Here we look for a thickness of a film with (110) faces that brings the mean nearest-neighbour distance of AgCl (rock salt) to 2.734 Å. The tolerance is 0.007 Å. The runs use r2SCAN in the unnamed code. Pick from 3.9, 9.6, 15.4 and 21.2 Å. Those are the only settings we can run.

First run: at 9.6 Å, we get 2.704 Å.
We are below the target, but one run gives no direction. The second run, at 21.2 Å, gives 2.729 Å.
This is close enough to the target of 2.734 Å, and we stop after two runs.